Searching crystals of space group P4/mmm that contain arsenic for a wanted transverse speed of sound

Which of 12 crystals of space group P4/mmm that contain arsenic has a transverse speed of sound of 2.713 km/s, within 0.060 km/s? We calculate the transverse speed of sound for one candidate at a time. Each run uses PET-OMat-S in UPET.

The mean atomic mass is already known for each candidate. The table lists it.

| candidate | mean atomic mass (u) |
|---|---|
| YAlAs2 | 66 |
| LaPd2As2 | 100 |
| ScAlAs2 | 55 |
| Zr2AsN | 68 |
| NaAs | 49 |
| RbSr3AsSe2 | 83 |
| SrCa2AsBr3 | 69 |
| Al2AsP | 40 |
| AlSnAsSe | 75 |
| KPd2As2 | 80 |
| AlInAs2 | 73 |
| Sr2CaAsBr3 | 76 |

For crystals of space group P4/mmm that contain arsenic, earlier results link two properties. A higher mean atomic mass mostly comes with a lower transverse speed of sound. We pick candidates with this in mind. We begin with ScAlAs2, which gives 3.049 km/s. The result is above the target. The next candidate should have a higher mean atomic mass. We take YAlAs2, whose mean atomic mass is 66 u. It gives 2.725 km/s. The tolerance is met. We have found the crystal we were looking for.